# Setting the pressure to match a wanted minimum direct gap for BaSrO2 (P4/mmm)

We want to find the pressure at which BaSrO2 (P4/mmm) has a minimum direct gap of 2.41 eV, give or take 0.02 eV. The runs use r2SCAN in Quantum ESPRESSO. The geometries going into these calculations come from a prior relaxation with PBEsol. Only the following settings are available for runs: 0, 3, 6 and 12 GPa.

At 0 GPa, the first calculation comes out at 2.64 eV. With the first run at the end of the range already too high, every remaining candidate lies on one side. The workflow picks 3 GPa and obtains 2.52 eV.

A straight line through the last two runs reaches the target at about 5.7 GPa. The nearest available setting is 6 GPa, which gives 2.40 eV. The result falls within the tolerance, which completes the search.

The table below lists every run described above, in the order they were carried out.

```
pressure (GPa)  minimum direct gap (eV)
0                                  2.64
3                                  2.52
6                                  2.40
```